For AlGa5As6 (Cm), the task is to find the biaxial strain in the (001) plane at which the strain normal to the plane equals -0.31 % to within 0.07 %. The runs below are r2SCAN calculations done in VASP 6.6.1. Keep in mind that the settings are fixed in advance. Only -1, -0.5, +0.5 and +1 % can be used.

A first calculation at -1 % yields 0.68 %. We know that a crystal that is stretched in a plane usually gets thinner across it. With the current value too high, this points to +0.5 % as the next setting, which gives -0.34 %. This is within the tolerance, so the search ends after two runs.